At which biaxial strain in the (001) plane does the volume per atom of La2AlFeO6 (C2/m) reach 11.85 Å³, within 0.02 Å³? Calculations with r2SCAN in VASP answer this. Only a discrete set of settings can be examined here, namely 0, +1, +2 and +3 %.

A first calculation at +1 % yields 11.68 Å³. It helps here to recall that stretching a crystal usually gives it more volume. The value obtained so far is too low, so the next run uses +2 %, on the side this indicates, and yields 11.84 Å³. This lies within the tolerance of the target, so the search ends after two runs.